I sought the biaxial strain in the (001) plane at which the density of ZnTe (zinc blende) comes to 5.52 g/cm³ with a tolerance of 0.01 g/cm³, running r2SCAN calculations in the unnamed plane-wave code at several settings. The available data are limited to the settings 0, +0.8, +1.6 and +2.4 %.

The first run, at 0 %, gives 5.61 g/cm³.

It is known that stretching a crystal usually lowers its density. With the current value too high, this points me towards +1.6 %, where the result is 5.53 g/cm³. This lies within the tolerance of the target, so I end the search here, after two runs.